At which number of layers does the mean nearest-neighbour distance of HgPBr (Cm) reach 2.386 Å, within 0.001 Å? We answer this with PBE+D3(BJ) calculations in Quantum ESPRESSO 7.5. The accessible settings are restricted to 1, 2, 3 and 5 layers.

We start at 1 layer and obtain 2.373 Å. The opening run at the edge of the range produced a value that is too low. With one side excluded, the search continues at 2 layers, which yields 2.380 Å. The last step went in the right direction but not far enough, so 3 layers is next. It gives 2.384 Å. The change was in the right direction but too small. Moving further, to 5 layers, yields 2.386 Å. The result is close enough to the target of 2.386 Å, so no further runs are needed.